Calculations with r2SCAN in VASP serve to find the strain along [001] under uniaxial stress that brings the density of BaSrZrTiO6 (F-43m) to 5.550 g/cm³, to within 0.007 g/cm³. Calculations are available only at 0, +1.5, +3 and +4.5 %, so the answer must be chosen from these settings.

The first run, at 0 %, gives 5.688 g/cm³. It is known that stretching a crystal usually lowers its density. The present value is too high, so the search moves to +1.5 % and obtains 5.641 g/cm³. A linear estimate from the last two results puts the target at about +4.4 %, so the run is made at +4.5 %, the closest setting available, and gives 5.547 g/cm³. This meets the target of 5.550 g/cm³ within the tolerance, and no further runs are needed.